Question: at which biaxial strain in the (110) plane does the volume per atom of Sn (I4_1/amd) reach 28.646 Å³, within 0.030 Å³? Calculations with PET-OMat-S in UPET answer it. Settings are limited to -0.5, 0, +0.5 and +1 %.

A first run at -0.5 % yields 28.302 Å³.

Stretching a crystal usually gives it more volume. With the current value too low, the next setting is +0.5 %, which yields 28.653 Å³.

The target, 28.646 Å³, is reached within tolerance, so the search ends here after two runs.